There are 11 crystals of space group R-3m to choose from, and the aim is a mean nearest-neighbour distance of 2.5142 Å, within 0.0100 Å. Each candidate's mean nearest-neighbour distance is computed separately at the EAM level in LAMMPS.

Each candidate's mean atomic mass is known from the outset and appears in the table that follows.

| candidate | mean atomic mass (u) |
|---|---|
| Pd2Pt3 | 160 |
| Fe2Pd3 | 86 |
| Cu2AgPt | 108 |
| CoCuPt2 | 128 |
| TiTaW2Mo4 | 123 |
| Zr2FeCu3 | 71 |
| Fe2NiPt | 91 |
| FeCo2Au4 | 137 |
| Co2Ni4Pd | 66 |
| FeCo3 | 58 |
| CoNi6Pd | 65 |

Which candidate to try is decided with reference to crystals of space group R-3m, for which earlier work shows that a higher mean atomic mass is mostly accompanied by a larger mean nearest-neighbour distance. We begin with Pd2Pt3, which gives 2.7456 Å. This is too high, so a crystal with a lower mean atomic mass is taken next: Fe2Pd3, whose mean atomic mass is 86 u. It gives 2.6173 Å. Being too high, the result points towards a lower mean atomic mass. The choice falls on FeCo3 (58 u), which gives 2.5122 Å. This is the crystal that was sought, and the search ends after three runs.